Which pressure brings the lattice parameter a of Pd (fcc) to 3.8776 Å, within 0.0020 Å, was established by successive r2SCAN calculations with GPAW. Calculations are available only at 0, 1.5, 3 and 6 GPa, so the search is confined to these settings.

The first calculation, at 1.5 GPa, gives 3.9056 Å. It is known that pressure usually shortens the lattice parameters. As the result so far was too high, the search continued with 6 GPa, yielding 3.8775 Å. This is close enough to the target of 3.8776 Å, and the search ended after two runs.